Using HSE06 in VASP, we calculate the electron affinity of 11 films with (010) faces that contain oxygen one by one until one reaches 4.70 eV within 0.20 eV. Before these calculations, all structures had been relaxed with r2SCAN.

Earlier calculations give the following band gap for the candidates:

```
candidate	crystal structure	film	band gap (eV)
Mg5ZnO6(010)	Cmmm	12.7 Å	3.93
ScOF(010)	P2_1/c	10.2 Å	3.51
NbVO5(010)	Cm	3.7 Å	3.67
TiGeO4(010)	Cmmm	9.6 Å	2.31
ScTaO4(010)	P-1	5.1 Å	3.59
Ag2PdO2(010)	Immm	4.5 Å	0.43
HfGeN2O(010)	Cc	12.3 Å	2.98
PbO2(010)	Pbcn	8.9 Å	1.36
ZnCdO2(010)	Cm	6.8 Å	2.28
TaVO5(010)	P2_1/m	3.7 Å	3.32
MgSc2GeO6(010)	P2_1/c	8.0 Å	4.53
```

Earlier results show that for films with (010) faces that contain oxygen the band gap and the electron affinity mostly move in opposite directions: a larger band gap, a smaller electron affinity. The choice follows this rule. Starting with PbO2(010), we obtain an electron affinity of 7.14 eV. This is too high, so next is a crystal with a larger band gap: HfGeN2O(010), with 2.98 eV. It gives 2.58 eV. A straight line through the last two results puts the target at a band gap of about 2.23 eV. Of the remaining candidates, ZnCdO2(010) comes nearest (2.28 eV) and gives 4.51 eV. This is the crystal that was looked for, and the search ends.